Which of 9 crystals of two elements has an effective electron mass of 0.27 mₑ, to within 0.02 mₑ? We calculate the effective electron mass for one candidate at a time, using r2SCAN in GPAW. A separate method, PBE, was used to relax the crystal structures before these calculations were run. Before we begin, it helps to look at the band gap of each candidate, known from earlier calculations.

```
candidate,band gap (eV)
SnO2 (I4_1/amd),1.9
CdTe (wurtzite),1.1
Rb2S (antifluorite),2.3
Si7Ge3 (Cm),0.6
ZnSe (P6_3mc),1.7
TiO2 (I4_1/amd),2.5
Rb2Se (antifluorite),2.2
HfO2 (I4_1/amd),5.0
ZrO2 (I4_1/amd),4.5
```

For crystals of two elements, earlier results suggest that the effective electron mass is mostly larger where the band gap is larger. This is our guide in choosing the next candidate. First, TiO2: the calculation gives 0.65 mₑ. Too high. Following the rule of thumb, we move to a smaller band gap and try Si7Ge3 (0.6 eV), which gives 0.26 mₑ. This is within the tolerance, so this crystal is the one we were looking for.